**Protocol: setting the minimum direct gap of WSnO5 (I4mm) through the pressure**

We look for the pressure that brings the minimum direct gap of WSnO5 (I4mm) to 2.32 eV within 0.02 eV, calculating with LDA in SIESTA. Calculations are available only at the following settings: 0, 1.5, 3 and 6 GPa.

The first run, at 1.5 GPa, gives 2.17 eV.
The result falls short of the target. With only one run the direction is unclear, so 6 GPa is tried as a second point and gives 2.45 eV.
Assuming a straight-line dependence through the last two runs, the target would be met at about 3.9 GPa. At 3 GPa, the nearest available setting, the result is 2.33 eV.
With this the target of 2.32 eV is met within the tolerance, and the search is complete.